Searching crystals of space group R3m that contain sulfur for a crystal with the wanted Debye temperature

The task is to find, among 10 crystals of space group R3m that contain sulfur, one whose Debye temperature is 261 K, within 4 K. I calculate candidates one by one with PBE in VASP. For each candidate, the mean atomic mass is already known. The table gives it.

| candidate | mean atomic mass (u) |
|---|---|
| Zn2Cd2HgS5 | 72 |
| Cd3Hg2Se2S3 | 99 |
| Cd2TeS | 96 |
| Zn4CdTeS4 | 63 |
| MgPbSeS | 86 |
| NaSbSeS | 64 |
| ZnCd3Se3S | 84 |
| NaAsSeS | 52 |
| NaBiSeS | 86 |
| AgSbS2 | 73 |

The choice follows a trend from earlier results for crystals of space group R3m that contain sulfur: a higher mean atomic mass mostly comes with a lower Debye temperature.

The first candidate is NaAsSeS, with a Debye temperature of 304 K. That is too high, so I take a crystal with a higher mean atomic mass next: NaSbSeS, whose mean atomic mass is 64 u. It gives 263 K. It falls within the tolerance, so this crystal is the one, found after two runs.